### Search among crystals that contain barium for a target longitudinal speed of sound

Task: find which of 12 crystals that contain barium had a longitudinal speed of sound of 7.2 km/s, within 0.1 km/s. The longitudinal speed of sound was calculated with r2SCAN in the unnamed code, one candidate at a time.

Listed below is the mean atomic mass of each candidate, known in advance.

| candidate | mean atomic mass (u) |
|---|---|
| Ba2ZrHfO6 (P4/mmm) | 64.0 |
| BaZrAg2Te4 (Cmm2) | 119.3 |
| Ba2ZrTiO6 (P4/mmm) | 51.0 |
| BaZrO3 (cubic perovskite) | 55.3 |
| Ba2AlOsO6 (Fm-3m) | 58.8 |
| BaZr2SnO6 (Pmm2) | 53.4 |
| BaHfS3 (cubic perovskite) | 82.4 |
| BaSrPCl (P4/mmm) | 72.8 |
| BaSrAsCl (P4/mmm) | 83.8 |
| BaSrBiCl (P4/mmm) | 117.3 |
| BaSrSbCl (P4/mmm) | 95.5 |
| BaCa3Sb2O (I4mm) | 73.9 |

Guide for the choice: in earlier results for crystals that contain barium, those with a higher mean atomic mass mostly had a lower longitudinal speed of sound.

Run 1 was on BaHfS3. The longitudinal speed of sound came to 5.1 km/s. Result too low. Moved to a lower mean atomic mass with Ba2ZrTiO6 (51.0 u): 7.2 km/s. The search ended with Ba2ZrTiO6, whose result of 7.2 km/s met the target. Total: two runs.